# Volume per atom of Ba3BPO7 (P6_3mc) as a function of strain along [0001] under uniaxial stress

We look for the strain along [0001] under uniaxial stress that gives Ba3BPO7 (P6_3mc) a volume per atom of 16.231 Å³, to within 0.010 Å³. Each run is an r2SCAN calculation in VASP. The choice of settings is fixed. Calculations can be done at -1.5, -0.75, 0, +0.75 and +1.5 %, and at no other values.

We start at 0 %. The result is 16.167 Å³. Our value is too low. Because stretching a crystal usually gives it more volume, the search moves toward +1.5 %. That run gives 16.304 Å³. Draw a straight line through the last two results. It hits the target at about +0.70 %. We run the nearest setting, +0.75 %, and get 16.235 Å³. This is close enough to 16.231 Å³. The answer is +0.75 %, with 16.235 Å³, after three runs.

All runs so far appear in the next table. They are given in the order in which they were made.

| strain (%) | volume per atom (Å³) |
|---|---|
| 0 | 16.167 |
| 1.5 | 16.304 |
| 0.75 | 16.235 |